### Maximum zone-centre phonon frequency without LO shift of Si3Ge (P-4m2) as a function of biaxial strain in the (100) plane

We look for the biaxial strain in the (100) plane that brings the maximum zone-centre phonon frequency without LO shift of Si3Ge (P-4m2) to 482 cm⁻¹. A deviation of 1 cm⁻¹ is allowed. The method is PBEsol, in Quantum ESPRESSO. The available settings are -1, 0, +1 and +2 %, and no others.

The first run is at 0 %. It gives 488 cm⁻¹. Too high, and one run gives no direction. A second run follows at +2 %. It gives 476 cm⁻¹.

From the last two runs, a straight line puts the target at about +1.0 %. The nearest setting is +1 %. There we get 482 cm⁻¹. This is within the tolerance. The search ends.